**Tuning the transverse strain of SiO2 (C222_1) through the strain along [100] under uniaxial stress**

To find the strain along [100] under uniaxial stress at which SiO2 (C222_1) attains a transverse strain of 0.467 %, within 0.040 %, we performed a series of MS-B86bl calculations with VASP. Since runs are possible only at -2, -1, +1 and +2 %, the answer is restricted to these values.

An initial calculation at -1 % yields -0.215 %.

Being too low, this result called for a second run to establish the direction of change. At -2 %, we obtain -0.372 %.

Since the change went the wrong way, the following run was placed on the opposite side, at +1 %. It gives 0.189 %.

From a linear estimate through the previous two runs, the target should lie at about +2.5 %. The closest setting that can be used is +2 %, and it gives 0.443 %.

The result is thus within the tolerance, and the search concluded after four runs in total.